Locating a target ionisation energy among films with (10-10) faces that contain sulfur

The question is which of 12 films with (10-10) faces that contain sulfur has an ionisation energy of 6.623 eV, within 0.070 eV. The ionisation energy is calculated with r2SCAN in VASP, one candidate at a time.

For each candidate the mean nearest-neighbour distance is known from earlier calculations and appears in the following table.

| candidate | crystal structure | film | mean nearest-neighbour distance (Å) |
|---|---|---|---|
| Mg3Se2S(10-10) | P-3m1 | 13.1 Å | 2.534 |
| HgS(10-10) | wurtzite | 3.6 Å | 2.473 |
| Zr2HfS6(10-10) | P-3m1 | 8.1 Å | 2.443 |
| ZnPbSeS(10-10) | P6_3mc | 3.4 Å | 2.445 |
| CdPbSeS(10-10) | P6_3mc | 10.7 Å | 2.657 |
| MgPb3S4(10-10) | R-3m | 5.8 Å | 2.585 |
| ZnS(10-10) | wurtzite | 13.1 Å | 2.288 |
| MgZn3Cd2S6(10-10) | P31m | 11.7 Å | 2.345 |
| BeS(10-10) | wurtzite | 11.8 Å | 2.056 |
| MgS(10-10) | wurtzite | 10.5 Å | 2.384 |
| CdS(10-10) | NiAs type | 9.9 Å | 2.689 |
| Cd2SeS(10-10) | P6_3mc | 11.0 Å | 2.523 |

The choice is guided by earlier results for films with (10-10) faces that contain sulfur, in which the ionisation energy is mostly lower where the mean nearest-neighbour distance is larger. The search starts with MgZn3Cd2S6(10-10), which gives 6.425 eV. This result is too low, so a crystal with a smaller mean nearest-neighbour distance is taken next: ZnS(10-10), with a mean nearest-neighbour distance of 2.288 Å. It gives 6.217 eV. The rule of thumb fails for ZnS(10-10), whose result moved away from the target, so more than the mean nearest-neighbour distance is at work. The search goes on. Since the result is too low, BeS(10-10) is taken next, with its smaller mean nearest-neighbour distance of 2.056 Å. It gives 6.641 eV. The result meets the target of 6.623 eV within the tolerance, so this is the crystal sought.